Which of the crystals of space group R3m has the maximum zone-centre phonon frequency without LO shift we want

The goal is to find, among 12 crystals of space group R3m, one with a maximum zone-centre phonon frequency without LO shift of 618 cm⁻¹ to within 20 cm⁻¹. We compute the maximum zone-centre phonon frequency without LO shift candidate by candidate, using PET-MAD-S 1.6 in UPET.

Here is the volume per atom for every candidate, taken from earlier calculations:

<table>
<tr><th>candidate</th><th>volume per atom (Å³)</th></tr>
<tr><td>ZrHfSiN</td><td>15.30</td></tr>
<tr><td>AlGaSbAs</td><td>25.84</td></tr>
<tr><td>GaIn4Bi5</td><td>37.12</td></tr>
<tr><td>Pt4Te3SeS4</td><td>24.34</td></tr>
<tr><td>ZnHgSeS</td><td>24.35</td></tr>
<tr><td>Sr2CdPt</td><td>36.39</td></tr>
<tr><td>Cd5Te2Se2S</td><td>30.52</td></tr>
<tr><td>YSc3BN5</td><td>10.84</td></tr>
<tr><td>TiWMoC2</td><td>11.64</td></tr>
<tr><td>CaAg4SbP</td><td>20.71</td></tr>
<tr><td>GaIn4As2P3</td><td>25.69</td></tr>
<tr><td>Cu2HN</td><td>9.46</td></tr>
</table>

Going by earlier results for crystals of space group R3m, those whose volume per atom is larger mostly have a maximum zone-centre phonon frequency without LO shift that is lower. That steers the next pick. First up is GaIn4Bi5, at 172 cm⁻¹. This undershoots. The search turns to Cd5Te2Se2S, whose volume per atom is smaller at 30.52 Å³. The result is 270 cm⁻¹. The result lies below the target. The next candidate therefore has a smaller volume per atom, namely AlGaSbAs at 25.84 Å³, and gives 329 cm⁻¹. Below the target. Next is CaAg4SbP, whose volume per atom is smaller at 20.71 Å³, giving 216 cm⁻¹. Here the rule of thumb fails, since CaAg4SbP ends up further from the target, so something besides the volume per atom plays a part. To bring the value up I go to a smaller volume per atom: ZrHfSiN at 15.30 Å³ gives 519 cm⁻¹. Taking a straight line through the last two results, the target lands at a volume per atom near 13.53 Å³, so we try TiWMoC2, at 11.64 Å³, and get 631 cm⁻¹. So the search is over, since this crystal is the one being looked for.